Which of these 14 crystals of space group P6/mmm has a Fermi velocity of 4.50 ×10⁵ m/s, within 0.20 ×10⁵ m/s? The Fermi velocity is calculated with LDA in VASP 6.6.1, one candidate at a time.

We already have the mean atomic mass for all candidates, as shown here:

\begin{tabular}{lr}
\hline
candidate & mean atomic mass (u) \\
\hline
EuGe2 & 99 \\
MgB2 & 15 \\
Ta & 181 \\
BaAu2 & 177 \\
MoB2 & 39 \\
SrGe2 & 78 \\
YB2 & 37 \\
Mo & 96 \\
VB2 & 24 \\
NbB2 & 38 \\
HfSi2 & 78 \\
TaB2 & 68 \\
LaCu2 & 89 \\
BaSb2 & 127 \\
\hline
\end{tabular}

For crystals of space group P6/mmm, earlier results point to a rule: a higher mean atomic mass usually means a lower Fermi velocity. That guides the choice of candidates.

First up is MoB2. Its Fermi velocity comes out at 6.70 ×10⁵ m/s. The result is above the target, so the next candidate should have a higher mean atomic mass. EuGe2, with 99 u, comes out at 3.23 ×10⁵ m/s. Too low. We move to a lower mean atomic mass and try TaB2 (68 u), which gives 9.07 ×10⁵ m/s. A linear estimate from the last two results points to a mean atomic mass of about 92 u. The closest remaining candidate is LaCu2, at 89 u, and it gives 5.50 ×10⁵ m/s. From the last two results, a straight line suggests a mean atomic mass of roughly 95 u. We try Mo (96 u), the nearest remaining, and get 4.34 ×10⁵ m/s. So this is the crystal we were looking for.